Calculations with revTPSS in VASP 6.6.1 are used to find the thickness of a film with (100) faces at which ZrO2 (P4_2/nmc) has a minimum direct gap of 2.83 eV. A deviation of up to 0.04 eV is accepted. The crystal structures were relaxed beforehand with PBE. A run can be set up at 5.4, 9.1, 12.7 and 16.3 Å, but not at any other setting.

At 9.1 Å, the first value is 3.19 eV. The result is too high, but a single run does not show the direction. The next run, at 16.3 Å, gives 3.57 eV. This went the wrong way. The search turns to the other side, at 5.4 Å, which gives 2.80 eV. This result is close enough to the target, so no further run is needed.